The task was to find a crystal with a minimum direct gap of 1.05 eV, within 0.10 eV, among 11 crystals that contain silicon. Calculations used r2SCAN in VASP, one crystal after another.

For each candidate, the mean atomic mass was known in advance. The table gives it.

```
candidate   structure  mean atomic mass (u)
MgSiP2O8         Amm2                    20
SiCO4            P2_1                    17
ZrSiC2             Pm                    36
Ru4Si3Ge           R3                    70
Zr2HfSiO8        C222                    43
SiSnP2           P3m1                    52
CdCu2SiSe4      I-42m                    73
Zn2SiGeAs4         Pc                    66
ZrHfSi2O8        C222                    38
ZnSiP2          I-42d                    39
Si5Ge           P-3m1                    36
```

The choice followed earlier results for crystals that contain silicon. In these, the minimum direct gap was mostly smaller where the mean atomic mass was higher. The first candidate was Ru4Si3Ge. Its minimum direct gap came out as 0.36 eV. Below the target. A crystal with a lower mean atomic mass was needed. We took Zn2SiGeAs4 (66 u), which gave 1.10 eV. This crystal met the target of 1.05 eV. The search ended.